This section determines the pressure required for SiSn3O8 (P2/m) to reach a volume per atom of 11.106 Å³ within 0.050 Å³. All runs were performed in the chgnet package at the CHGNet 0.3.0 level. The runs are restricted to the settings 0, 5, 10 and 20 GPa.

The search was started at 20 GPa, where a value of 10.300 Å³ was obtained. As the result is too low and pressure lowers the volume per atom, the search was moved accordingly. With 10 GPa, 10.855 Å³ was obtained. A linear estimate from the last two results places the target near 5.5 GPa. The closest available setting is 5 GPa, which gave 11.104 Å³. This is within the tolerance of the target, and the search was ended after three runs.